# Volume per atom of ScZnInO4 (R3m) as a function of strain along [11-20] under uniaxial stress

This section determines the strain along [11-20] under uniaxial stress at which ScZnInO4 (R3m) has a volume per atom of 12.78 Å³, within 0.01 Å³, using SevenNet-l3i5+D3(BJ) in SevenNet. For this search, the permitted settings are -2.4, -1.6, -0.8 and 0 % and no others.

With the first setting, 0 %, the value is 12.84 Å³.

So far the value is too high. Since stretching a crystal usually gives it more volume, the next setting lies on the side that corrects this, and −0.8 % gives 12.81 Å³.

A straight line through the last two runs reaches the target at about −1.60 %. The nearest available setting is −1.6 %, which gives 12.78 Å³.

This lies within the tolerance, and the search ends here.